For CuIrWMo (Pmm2), I searched for the pressure that gives a Fermi velocity of 4.52 ×10⁵ m/s within 0.01 ×10⁵ m/s, using calculations with r2SCAN in GPAW. My calculations are limited to the settings 0, 5, 10 and 20 GPa.

The first calculation was at 0 GPa, and the result was 4.28 ×10⁵ m/s. Since I had started at one end of the range and the result was too low, I could only move in one direction. I chose 5 GPa next, and it gave 4.34 ×10⁵ m/s.

A straight line through the last two runs reaches the target at about 20.0 GPa. The nearest setting I could use was 20 GPa, and it gave 4.52 ×10⁵ m/s. That is close enough to the target of 4.52 ×10⁵ m/s, and the search ended after three runs.